### Screening crystals of three elements by their mean nearest-neighbour distance

In this example we search among 9 crystals of three elements. The goal is a mean nearest-neighbour distance of 2.72 Å, within 0.03 Å. We run LDA calculations in GPAW 26.7.0, one candidate after another. Before starting, look at the mean atomic mass. The table gives it for all candidates.

| candidate | structure | mean atomic mass (u) |
|---|---|---|
| Sc2Zn2S5 | P-3m1 | 42 |
| TiNbO4 | P-42_1m | 34 |
| LiAlSi | half-Heusler | 21 |
| PtSnO4 | P2/m | 63 |
| Al2PdSn2 | P-3m1 | 80 |
| Ca3Cd2Hg | P-3m1 | 91 |
| TiMoGe2 | P-6m2 | 72 |
| AlBN2 | R3m | 16 |
| MgCuBi | half-Heusler | 99 |

Earlier results for crystals of three elements show a trend. Those with a higher mean atomic mass mostly have a larger mean nearest-neighbour distance. We use this to guide our choice. Let us begin with TiNbO4. Its mean nearest-neighbour distance is 1.97 Å. The value lies below the target. The next candidate should have a higher mean atomic mass. Al2PdSn2 has 80 u, and it gives 2.69 Å. This crystal fits. The search is over.